Using PBE in VASP 6.6.1, I calculate the ionisation energy of one candidate at a time, looking among 9 films with (100) faces for a value of 6.2 eV within 0.1 eV.

Earlier calculations give the band gap of each candidate:

| candidate | crystal structure | film | band gap (eV) |
|---|---|---|---|
| Mg2Ti3O8(100) | C2/m | 9.7 Å | 3.08 |
| In3SbAsP(100) | Imm2 | 11.1 Å | 0.42 |
| Cs2SeC2SN2(100) | – | 8 Å, Se at the surface | 3.78 |
| YSc4N5(100) | C2/m | 18.8 Å | 0.29 |
| GaAlN2(100) | Pca2_1 | 11.0 Å | 2.05 |
| GaAlAs2(100) | C2 | 8.1 Å | 1.12 |
| InHO2(100) | Pmn2_1 | 5.0 Å | 1.47 |
| Na4AgCl5(100) | Immm | 8.0 Å | 2.53 |
| Al3B2P5(100) | Imm2 | 7.2 Å | 0.96 |

Among films with (100) faces, a larger band gap has mostly gone with a higher ionisation energy in earlier results. This guides which candidate I try next.

1. The first candidate is GaAlN2(100), and its ionisation energy comes out as 5.6 eV.
2. That is too low, so I turn to a crystal with a larger band gap: Mg2Ti3O8(100), at 3.08 eV. It gives 6.1 eV.

This is the crystal I was looking for, so the search ends here.